Task: find the strain along [010] under uniaxial stress at which the mean nearest-neighbour distance of AlGaIn2S5O (Cm) reaches 2.264 Å, within 0.001 Å. Each trial is an r2SCAN calculation in VASP 6.6.1. The settings that can be run are -3.6, -2.4, -1.2 and 0 %, and nothing in between.

Starting at 0 %, the result is 2.272 Å. So far the result is too high, and it is known that stretching a crystal usually moves its atoms apart. The search therefore continues with -1.2 % and obtains 2.268 Å. Drawing a straight line through the last two results gives an estimate of about -2.4 %. We run at -2.4 %, the nearest available setting, and get 2.264 Å. Since this is within the tolerance, no further runs are needed. In total the search took three runs.